Here the task is to tune the biaxial strain in the (001) plane until the in-plane stress of Ni6Pd2SiGe7 (Pm) is 1.2 GPa, within 0.2 GPa. The runs are done with r2SCAN in VASP. In this exercise, calculations are limited to -1, -0.5, +0.5 and +1 %.

At -1 %, the first calculation gives -2.4 GPa.

So far the value is too low. Since more stretching needs more tensile stress, the next run uses -0.5 %, which gives -1.2 GPa.

A linear estimate based on the last two runs points to about +0.50 %. We take the nearest available setting, +0.5 %, which gives 1.1 GPa.

That meets the target of 1.2 GPa within the tolerance, and the search ends.